This search looks for a transverse speed of sound of 2.3 km/s, within 0.1 km/s, among 12 crystals of four elements. Each candidate is calculated in turn with SevenNet-0 in SevenNet.

We list the candidates together with their known mean atomic masses.

```
candidate           mean atomic mass (u)
SiGeSn2O8 (I-4m2)                     39
SrRu2PbO6 (P4/mmm)                    59
Li2Ga2SO3 (Pc)                        29
PdPt2RuGe4 (Pm)                      111
ScInCdO4 (R3m)                        48
ZnHg2Te2S (Imm2)                     126
TaInSi2O8 (I-4m2)                     40
ScGa2InO6 (P3m1)                      40
TiSiP2O (Cc)                          31
HfZn3AlGa2 (C2/m)                     77
Ti2TaNbN4 (Pmm2)                      53
Sn4TeSeS2 (P2/m)                      93
```

Among crystals of four elements, those with a higher mean atomic mass mostly have a lower transverse speed of sound, according to earlier results. The search uses this trend.

Ti2TaNbN4 is calculated first. The result is 3.6 km/s. The value lies above the target, so we move to a higher mean atomic mass. PdPt2RuGe4 has 111 u and gives 1.5 km/s. We draw a straight line through the last two results. It places the target near a mean atomic mass of 89 u. The nearest remaining candidate, Sn4TeSeS2 at 93 u, gives 1.8 km/s. By a linear estimate, the target corresponds to a mean atomic mass of about 63 u. SrRu2PbO6, at 59 u, is the nearest remaining choice. It yields 2.3 km/s. With this result inside the tolerance, the search identifies this crystal and stops.